Which of 11 crystals of space group P-4m2 that contain arsenic has a lattice parameter a of 3.59 Å, within 0.05 Å? Calculations with WC in SIESTA 5.4.2, one candidate at a time, can find out.

The table below lists the mean atomic mass of each candidate, known beforehand.

| candidate | mean atomic mass (u) |
|---|---|
| NiCu3As2 | 66.5 |
| Cu3PdAs2 | 74.5 |
| Cu3AuAs2 | 89.6 |
| In4Sb3As | 112.4 |
| In2SbAs | 106.6 |
| Cu3PtAs2 | 89.3 |
| B2AsN | 27.6 |
| B2SbAs | 54.6 |
| GaInAs2 | 83.6 |
| In2AsP | 83.9 |
| Ni2AsBr | 68.1 |

Earlier results for crystals of space group P-4m2 that contain arsenic show that those with a higher mean atomic mass mostly have a larger lattice parameter a as well, which helps guide the choice. Starting with B2AsN, the calculation gives 2.99 Å. Since the value is below the target, B2SbAs follows, its mean atomic mass of 54.6 u being higher. It returns 3.56 Å. That matches the target of 3.59 Å, so this crystal is the one sought.